## Search over strain along [001] under uniaxial stress for a target uniaxial stress of HfSi5N8 (I-4)

We search for the strain along [001] under uniaxial stress that brings the uniaxial stress of HfSi5N8 (I-4) to -1.98 GPa ± 0.20 GPa, using PBEsol in VASP. Calculations are available only at -1.6, -0.8, +0.8 and +1.6 %.

At +1.6 %, the first calculation yields 2.11 GPa. The search moves to +0.8 %, because the value is too high and more stretching needs more tensile stress. The result there is 1.06 GPa. A straight line through the two latest results crosses the target at roughly -1.52 %. With -1.6 % as the nearest available setting, the run gives -2.01 GPa. This meets the target within the tolerance, which ends the search.